For Sn2SeS3 (P2_1/m), the biaxial strain in the (001) plane is to be found at which the band gap comes to 0.50 eV, with a tolerance of 0.01 eV. The runs are done with LDA in CP2K. Prior to these calculations, the structures were relaxed with PBE+D3(BJ). Runs may be carried out at -2.25, -1.5, -0.75 and 0 %, and at no other settings.

The search is started at 0 %, where 0.66 eV results.

Too high a value was returned by the first run, made at an extreme setting. This left settings on a single side, of which -0.75 % was taken next. It gave 0.62 eV.

The value moved toward the target without reaching it. Going further, to -1.5 %, gives 0.56 eV.

The last two runs are joined by a straight line, which meets the target at about -2.25 %. The nearest setting, -2.25 %, gives 0.50 eV.

The result lies close enough to the target, and no further runs are needed. In total, four runs were made.